**A crystal with a chosen density from among crystals of two elements**

We search 15 crystals of two elements for one with a density of 2.17 g/cm³ (to within 0.40 g/cm³), calculating candidates one by one with RPBE in SIESTA 5.4.2. The candidates and their known mean atomic mass are as follows.

| candidate | structure | mean atomic mass (u) |
|---|---|---|
| ZrN | rock salt | 52.62 |
| Al2Cu3 | C2/m | 48.92 |
| ScPt | CsCl type | 120.02 |
| InS | rock salt | 73.44 |
| TiC | P6_3mc | 29.94 |
| Hf2Pd | I4/mmm | 154.47 |
| OsB2 | Pmmn | 70.62 |
| SnC | zinc blende | 65.36 |
| Si3C | Imm2 | 24.07 |
| MgTe | zinc blende | 75.95 |
| NiSi | CsCl type | 43.39 |
| AgAu3 | Cu3Au type | 174.69 |
| Si7Sn | R3 | 39.41 |
| InAs | zinc blende | 94.87 |
| NaC8 | Fddd | 13.23 |

Since earlier results for crystals of two elements mostly pair a higher mean atomic mass with a higher density, we choose candidates accordingly.

Starting with MgTe, we obtain a density of 3.52 g/cm³.

The result is above the target. Next is SnC, with a lower mean atomic mass of 65.36 u, giving 6.34 g/cm³.

For SnC, the value went the wrong way despite its mean atomic mass, which shows that other factors matter too. The search goes on. To bring the value down, the search moves to a lower mean atomic mass and takes NaC8 (13.23 u), which gives 1.91 g/cm³.

The search ends here, since this crystal is the one that matches 2.17 g/cm³.